The minimum optical phonon frequency of AlN (wurtzite) depends on the biaxial strain in the (0001) plane. We look for the setting that gives 223.1 cm⁻¹, within 0.6 cm⁻¹. Each run uses AM05 in SIESTA. The runs exist for -2.4, -1.6, -0.8 and 0 %, and for no other settings.

We begin with −1.6 %. This gives 225.8 cm⁻¹.

Too high. To find the direction we need a second point. At −2.4 % the result is 223.3 cm⁻¹. That is close enough to 223.1 cm⁻¹, and we stop here after two runs.